The task is to find, among 15 crystals of space group Imm2, one whose maximum zone-centre phonon frequency without LO shift equals 297 cm⁻¹ within 20 cm⁻¹. Calculations with SevenNet-l3i5 in SevenNet are done one candidate at a time.

The table gives the mean atomic mass of each candidate. These values are known in advance.

| candidate | mean atomic mass (u) |
|---|---|
| EuAl2In2 | 87.1 |
| CrPd3Rh5 | 98.4 |
| Al2Ga2InAs5 | 68.3 |
| Nb6AsP5 | 65.6 |
| Ga5AsP4 | 54.7 |
| HfTa2W2C5 | 96.8 |
| Hf2SiGeO8 | 48.8 |
| FeCoTe2 | 92.5 |
| TiCoRuSi6 | 41.8 |
| TiCoNiSi6 | 37.1 |
| Si3Ge7 | 59.3 |
| Hg5TeSe2S2 | 135.3 |
| Al2Ga3As2P3 | 50.6 |
| TiNbO4 | 34.1 |
| Sr2RuS2O2 | 53.2 |

For crystals of space group Imm2, earlier results indicate that the mean atomic mass and the maximum zone-centre phonon frequency without LO shift tend to move in opposite directions. This informs which candidate to try.

1. We begin with Hg5TeSe2S2. The result is 232 cm⁻¹.
2. Too low. We move to a lower mean atomic mass and select CrPd3Rh5, with 98.4 u. There the value is 212 cm⁻¹.
3. This result for CrPd3Rh5 runs against the rule of thumb. Other factors besides the mean atomic mass play a part. The search proceeds. Since the value was too low, EuAl2In2 was calculated next, as its mean atomic mass of 87.1 u was lower. The result was 285 cm⁻¹.

This crystal meets the requirement, and the search ends.